Dependence of the density of BaCd2SeC (P3m1) on biaxial strain in the (0001) plane

The biaxial strain in the (0001) plane required for BaCd2SeC (P3m1) to have a density of 6.52 g/cm³, within a tolerance of 0.01 g/cm³, is found through a series of PET-MAD-S 1.6+D3(BJ) calculations in UPET. Runs can be carried out at -1, 0, +1 and +2 %, and at no other setting.

The first run, at 0 %, gives 6.44 g/cm³. It is known that stretching a crystal usually lowers its density. As the result so far is too low, the search moves to -1 %, where the value is 6.52 g/cm³. The result therefore matches the target of 6.52 g/cm³ within the tolerance, and no further runs are needed.